### Searching films that contain antimony for a target work function

Which of 10 films that contain antimony has a work function of 4.59 eV, within 0.07 eV? The work function is calculated for one candidate at a time with r2SCAN+rVV10 in the unnamed plane-wave code.

The following table gives the mean nearest-neighbour distance of the candidates, as obtained in earlier calculations.

```
candidate           crystal structure                     film  mean nearest-neighbour distance (Å)
Th2SbAs(001)                        –  13 Å, As at the surface                                 3.05
InCu2Sb(11-20)                  P-6m2                    8.4 Å                                 2.56
NiSb2(010)                       Pnnm                   15.7 Å                                 2.50
Th2BiSb(001)                        –  13 Å, Bi at the surface                                 3.17
ThSb(001)                   rock salt                   15.7 Å                                 3.13
In2AuSb3(010)                    Imm2                   14.0 Å                                 2.72
Sr2Ca2BiSbO(100)                 I4mm                    7.1 Å                                 2.73
Ca3Ag3SbAs2(10-10)              P-62m                   12.5 Å                                 2.79
SbO2(001)                        C2/c                   11.8 Å                                 1.96
BaSrCa2Sb2O(100)                 I4mm                    7.2 Å                                 2.76
```

Earlier results for films that contain antimony show that those with a larger mean nearest-neighbour distance mostly have a smaller work function. The next candidate is chosen with this in mind.

The search begins with SbO2(001), which gives 5.29 eV.

Because the value is too high, the search turns to NiSb2(010), which has a larger mean nearest-neighbour distance (2.50 Å). The calculation gives 4.65 eV.

With this result inside the tolerance, the crystal is identified, and the workflow stops after two runs.